Out of 12 crystals that contain scandium, we want the one with a band gap of 1.428 eV within 0.080 eV. The band gap comes from HSE06 calculations in VASP, done candidate by candidate. The crystal structures were relaxed beforehand with rev-vdW-DF2, not with the method used for these values.

Each candidate's mean atomic mass is known in advance and given below.

| candidate | structure | mean atomic mass (u) |
|---|---|---|
| Sc2GeSb2Se7 | P-3m1 | 79.9 |
| ScHO2 | Cmc2_1 | 19.5 |
| Sc2Ge2Te5 | P3m1 | 97.0 |
| ScGe2BiSe5 | P3m1 | 88.2 |
| ScGeBiTe4 | R3m | 119.6 |
| ScGe2SbS5 | P3m1 | 52.5 |
| Sc2Ge2Se2S3 | P3m1 | 54.4 |
| ScBN2 | P-6m2 | 20.9 |
| ScB2N3 | P6_3/mcm | 18.1 |
| Sc2Ge2O5 | P-3m1 | 35.0 |
| Sc2Ge2S5 | P-3m1 | 43.9 |
| ScGeSbTe4 | R3m | 107.1 |

To pick candidates we lean on earlier results for crystals that contain scandium: those with a higher mean atomic mass mostly have a smaller band gap. We begin with Sc2Ge2O5 and obtain 1.686 eV. To bring the value down we choose a higher mean atomic mass: Sc2Ge2S5 has 43.9 u and gives 1.376 eV. That meets the target of 1.428 eV within the tolerance, and the search stops here.